## Choosing the pressure that gives Ba3P (P6_3/mcm) a target volume per atom

The volume per atom of Ba3P (P6_3/mcm) is to be brought to 37.26 Å³, within 1.00 Å³, by choosing the pressure. Calculations use r2SCAN+SOC in the unnamed plane-wave code. Only the settings 0, 2, 4 and 6 GPa are available for calculation.

Run 1 is at 0 GPa and gives 59.03 Å³.

The search has so far given a value that is too high. We used the fact that pressure lowers the volume per atom to choose the next setting. That setting is 4 GPa. The result is 37.65 Å³. This is within the tolerance. The search is complete.